We want the pressure at which Mn3SnC (Pm-3m) has a volume per atom of 11.10 Å³, to within 0.03 Å³. To find it we run PBEsol in the unnamed plane-wave code at several settings. Runs are possible only at -2, -1, 0, 0.3, 0.7, 1.5, 3, 5, 7.5 and 10 GPa.

At -2 GPa the result is 11.42 Å³. Our last value was too high, and since pressure lowers the volume per atom, we know where to look next. The run at 0 GPa gives 11.33 Å³. A straight line through the last two runs reaches the target at about 5.11 GPa. The nearest setting we can use is 5 GPa, and it gives 11.10 Å³. That is close enough to 11.10 Å³ to count, so the search ends after three runs.